The question was at which share of Hg replaced by Mg the maximum zone-centre vibration frequency of HgTe (zinc blende) would be 262.3 cm⁻¹, with a tolerance of 4.0 cm⁻¹. It was answered by runs with LDA in VASP 6.6.1. Calculations could be carried out only at 0, 25, 50, 75 and 100 %.

A first calculation at 0 % yielded 139.4 cm⁻¹.

The first run, at an extreme setting, had fallen short of the target. With only one direction open, 50 % came next. Its result was 260.6 cm⁻¹.

This met the tolerance, and the search stopped after two runs.